A crystal with a minimum direct gap of 1.7 eV (tolerance 0.1 eV) is sought among 13 crystals that contain oxygen. Each candidate is calculated in turn, using PBEsol in Quantum ESPRESSO. From earlier calculations, the formation energy is available for every candidate. These values are tabulated below.

| candidate | structure | formation energy (eV/atom) |
|---|---|---|
| BaZr3Pb2O9 | Amm2 | −2.83 |
| Li2O | antifluorite | −1.88 |
| Hg3PClO4 | P2_13 | −1.19 |
| Ba2MgO3 | P-3m1 | −2.38 |
| In6MoO12 | R-3 | −1.68 |
| Ta2CdO6 | P4_2/mnm | −2.53 |
| AlBi3O6 | Imm2 | −1.54 |
| NaTa2AgO6 | R3 | −2.37 |
| YAl2Ga5O12 | R3 | −2.39 |
| Y2SiGeO7 | Cm | −3.00 |
| Zr3Hf2O10 | I4/mmm | −3.54 |
| MgCd3O4 | Pm | −1.41 |
| Zr3SiO8 | P-43m | −3.36 |

In earlier results for crystals that contain oxygen, the minimum direct gap is mostly smaller where the formation energy is higher. This was taken as a guide for the search among crystals that contain oxygen. For YAl2Ga5O12, taken first, the minimum direct gap is found to be 3.3 eV. The value exceeds the target. A higher formation energy is chosen, that of AlBi3O6 (−1.54 eV/atom), giving 1.7 eV. With this result the search ends, since this crystal is the one being looked for.